Target: a transverse speed of sound of 3.876 km/s, within 0.100 km/s, for one of 16 crystals of space group Amm2. Calculations are done one at a time with PET-OMat-S in UPET. Listed below is the mean atomic mass of every candidate, known in advance.

| candidate | mean atomic mass (u) |
|---|---|
| NbMnB2 | 42.37 |
| Pd5PtSi3 | 90.16 |
| Zr2NiPt | 109.06 |
| Ta3Nb4W2Mo | 137.81 |
| TaCr2WP4 | 74.08 |
| Ti3WSi8 | 46.01 |
| NbWMoC3 | 68.12 |
| TaNb5C6 | 59.80 |
| TiWSi4 | 57.34 |
| Cu4Hg2GeSnS8 | 68.95 |
| GdScSi2 | 64.59 |
| Mg7ZnTe2Se6 | 60.28 |
| Fe4NiCu2Pt | 75.53 |
| Co5IrWMo | 95.83 |
| Cd2Hg2TeSeS2 | 112.09 |
| Ni5RhMo2 | 73.53 |

Earlier results for crystals of space group Amm2 show that those with a higher mean atomic mass mostly have a lower transverse speed of sound. This guides the choice.

Starting with TaNb5C6, the transverse speed of sound comes out at 3.171 km/s. To bring the value up, NbMnB2 is chosen (mean atomic mass 42.37 u, lower). Result: 4.877 km/s. Linear estimate: target at a mean atomic mass near 52.60 u. Of the remaining candidates, TiWSi4 at 57.34 u comes closest. Result: 3.228 km/s. Drawing a straight line through the two latest points gives a mean atomic mass of roughly 51.46 u. Ti3WSi8, with 46.01 u, is nearest and yields 3.936 km/s. That matches. Search done after four runs.